Which pressure gives Ti6GaSb (P-6m2) a lattice parameter c of 4.6599 Å? A deviation of up to 0.0050 Å is accepted. The lattice parameter c is calculated with PBE in GPAW. Runs are possible only at 0, 2.5, 5, 7.5 and 10 GPa.

Start at 5 GPa. This gives 4.6432 Å. The value so far is too low. Since pressure usually shortens the lattice parameters, the next setting is 2.5 GPa. It gives 4.6706 Å. No available setting works. The results for 2.5 GPa and 5 GPa straddle the target of 4.6599 Å, yet neither is within the tolerance. We report 2.5 GPa, which gives 4.6706 Å. A linear estimate places the target at about 3.5 GPa.